A band gap of 0.36 eV, within 0.06 eV, is wanted from one of 14 crystals that contain phosphorus. Calculations with WC in Elk 10.4.9 test the candidates one after another. PBEsol was used for the relaxation that preceded these calculations. The table gives the known mean atomic mass of each candidate.

| candidate | mean atomic mass (u) |
|---|---|
| LaP (rock salt) | 84.9 |
| NbP (I4_1md) | 61.9 |
| TaGaP (P-62m) | 93.9 |
| Ba2PCl (R-3m) | 85.3 |
| Al4SbAsP2 (Pmm2) | 45.8 |
| Mg3P2 (P-3m1) | 27.0 |
| KZnP (P-6m2) | 45.2 |
| AlGa2AsP2 (P3m1) | 50.5 |
| W3PN2 (R32) | 101.8 |
| AlP (zinc blende) | 29.0 |
| Na3P (P6_3/mmc) | 25.0 |
| In2SbP (P-4m2) | 95.6 |
| InBSbP (R3m) | 69.6 |
| AlGa3As2P2 (Cmm2) | 56.0 |

For crystals that contain phosphorus, earlier results show that a higher mean atomic mass mostly goes with a smaller band gap. This guides the choice.

First comes In2SbP, with a result of 0.00 eV. That is too low. So we take a crystal with a lower mean atomic mass: LaP, at 84.9 u. It gives 0.00 eV. The value is too low. Next comes InBSbP, whose mean atomic mass is lower, at 69.6 u. It gives 0.38 eV. That matches the target of 0.36 eV. The search ends here.